Which of the films that contain arsenic has the maximum atomic spin moment I was after

Which of 10 films that contain arsenic has a maximum atomic spin moment of 2.222 μB, within 0.060 μB? I worked through them one at a time with PBE calculations in the unnamed plane-wave code. The table below lists the density of states near the Fermi level of every candidate, as known from earlier calculations.

```
candidate         crystal structure                     film  DOS within 0.2 eV of the Fermi level (states/eV per atom)
Mn4Al2SbAs(100)                   –  10 Å, As at the surface                                                      0.654
FeMoAs2(100)                 Pmn2_1                   10.0 Å                                                      0.725
HfCo2Ni2As2(001)                  –   8 Å, Co at the surface                                                      1.035
MnCuAs(010)                    Pnma                    7.4 Å                                                      0.618
HfFe2Ni2As2(001)                  –   8 Å, Fe at the surface                                                      1.012
Y5Mn5Al3As2(100)                  –  10 Å, As at the surface                                                      1.028
Mn2AlAs(100)                   P2_1                    9.4 Å                                                      0.710
TiMnSbAs(11-20)                P3m1                    3.7 Å                                                      0.486
KFe2As2(101)                 I4/mmm                    7.2 Å                                                      0.731
AlFe6AsN2(100)                I-42m                    5.2 Å                                                      0.975
```

I chose the next candidate using a trend from earlier results: for films that contain arsenic, a higher density of states near the Fermi level mostly means a smaller maximum atomic spin moment.

I began with AlFe6AsN2(100). Its maximum atomic spin moment comes out at 1.972 μB.

To bring the value up, KFe2As2(101) is chosen for its lower density of states near the Fermi level (0.731 states/eV per atom). Result: 2.167 μB.

KFe2As2(101) meets the target with 2.167 μB, after two runs.